### Finding a crystal with a given effective hole mass among crystals that contain barium

Using FLEUR MaX-R8.1 with PBEsol, we calculate the effective hole mass of 8 crystals that contain barium one at a time, until one reaches 3.28 mₑ within 0.10 mₑ. Before these calculations, the crystal structures were relaxed with PBE. Below, each candidate is listed with its minimum direct gap from earlier calculations.

| candidate | structure | minimum direct gap (eV) |
|---|---|---|
| Ba2NaLiPd2H6 | P-3m1 | 1.71 |
| Ba4SrO5 | I4/mmm | 2.15 |
| Ba2TiPbO6 | P4/mmm | 0.97 |
| BaLiBi | P-62m | 0.49 |
| Ba3CdF8 | Pm-3m | 4.60 |
| BaLi2Se2 | I4/mmm | 1.65 |
| Ba4PbO5 | I4/mmm | 1.17 |
| Ba4TaGaO8 | C2/m | 3.27 |

The choice is guided by earlier results for crystals that contain barium: where the minimum direct gap is larger, the effective hole mass is mostly larger as well.

First up is Ba2NaLiPd2H6: 0.56 mₑ. The value lies below the target. Next is Ba3CdF8, whose minimum direct gap of 4.60 eV is larger, and it gives 3.34 mₑ. That matches the target of 3.28 mₑ, and the search among crystals stops here.